The aim is to find the pressure at which Si2GeN4 (Pm) has a lattice parameter a of 7.737 Å, to within 0.004 Å. Calculations use PET-OMAD-S in UPET. The available settings are 0, 1.5, 3, 4.5 and 6 GPa. No other settings can be run.

The search begins at 0 GPa, which gives 7.757 Å.

The value so far is too high. Since pressure usually shortens the lattice parameters, the next setting is 3 GPa. It gives 7.717 Å.

Drawing a straight line through the last two results gives about 1.5 GPa. At 1.5 GPa, the nearest setting, the result is 7.737 Å.

This meets the target. At 1.5 GPa the value is 7.737 Å. The search took three runs.